## Search of crystals that contain lutetium for a target minimum direct gap

This memo records a search among 8 crystals that contain lutetium for a minimum direct gap of 3.24 eV within 0.10 eV, calculating one candidate at a time with optB88-vdW in SIESTA 5.4.2. The geometries used here come from an earlier relaxation with PBE.

Each candidate's mean atomic mass is available in advance, as listed:

| candidate | mean atomic mass (u) |
|---|---|
| Lu2In3N5 (Immm) | 76.4 |
| LaLu2NbO7 (Cmcm) | 63.1 |
| LuScO3 (P-3m1) | 53.6 |
| LuAgPF (R3m) | 83.2 |
| La2LuAlO6 (P4/mmm) | 57.6 |
| LuAlO3 (P-3m1) | 50.0 |
| LuYO3 (P-3m1) | 62.4 |
| LuCuPF (R3m) | 72.1 |

Within crystals that contain lutetium, earlier results link a higher mean atomic mass to a smaller minimum direct gap in most cases. The selection relies on this. Candidate 1: LuCuPF. Result: 0.61 eV. The last value is too low. Moving to a lower mean atomic mass, the next candidate is LuScO3, with 53.6 u. It gives 3.89 eV. A straight line through the last two results places the target at a mean atomic mass of about 57.3 u. Of the remaining candidates, La2LuAlO6 is nearest, at 57.6 u, and gives 1.36 eV. The mean atomic mass window set by the results and the search rule, 53.6 u to 57.6 u, contains no untried candidate, so the search ends without a match. The closest result was for LuScO3, which gave 3.89 eV.